Adjusting the thickness of a film with (10-10) faces to set the band gap of BaCa2F6 (P-3m1)

Calculations with HSE06@PBE in GPAW were made to find at which thickness of a film with (10-10) faces the band gap of BaCa2F6 (P-3m1) would come to 7.87 eV, with a tolerance of 0.02 eV. The crystal structures had been relaxed beforehand with PBEsol. No settings other than 3.5, 7, 10.5 and 14 Å could be used for the runs.

The value obtained in the first run, at 14 Å, was 7.55 eV. A value that was too low came from the first run, which had used the outermost setting. This left settings on a single side, and the run with 7 Å that came next gave 7.87 eV. This result met the target of 7.87 eV within the tolerance, which ended the search after two runs.